## Effective electron mass across crystals of three elements: progress toward a match

The question for this part of the work was which of 12 crystals of three elements reaches an effective electron mass of 0.17 mₑ, within 0.02 mₑ. We answered it with LAK calculations in VASP 6.6.1, one candidate after another.

The table below lists the minimum direct gap of the candidates, taken from calculations carried out earlier.

```
candidate         structure  minimum direct gap (eV)
CsCaBr3    cubic perovskite                      5.5
Sc3AlN4               P-43m                      3.0
YAlN2                 P-6m2                      1.0
KCaCl3     cubic perovskite                      5.7
AlIn3N4                R-3m                      1.5
K2SnBr6              P4/mnc                      2.2
CaZrO3     cubic perovskite                      4.4
CsPbBr3                Pnma                      3.5
CsSnBr3                Pnma                      3.1
K2PtBr4              P4/mmm                      1.7
CsSnBr3    cubic perovskite                      1.0
Al4As3P                Pmm2                      2.2
```

Among crystals of three elements, a larger minimum direct gap has generally gone together with a larger effective electron mass in earlier results, so the search was steered accordingly. A first calculation, for CsPbBr3, yielded an effective electron mass of 0.74 mₑ. The result was too high. We therefore chose a candidate with a smaller minimum direct gap, YAlN2 with 1.0 eV, and obtained 0.18 mₑ. With this result the sought crystal had been found, and no further candidates were examined.